Control of the transverse strain of Zr6Al16Co7 (Fm-3m) by strain along [001] under uniaxial stress

Using VASP with PBEsol, we search for the strain along [001] under uniaxial stress that brings the transverse strain of Zr6Al16Co7 (Fm-3m) to 0.46 % within 0.05 %. Calculations are available only at -1, -0.5, +0.5 and +1 %.

At -0.5 %, the result is 0.31 %. The result so far is too low. Given that a crystal that is stretched in one direction usually shrinks across it, -1 % is run next and yields 0.44 %. The result lies within tolerance, so the search stops after two runs.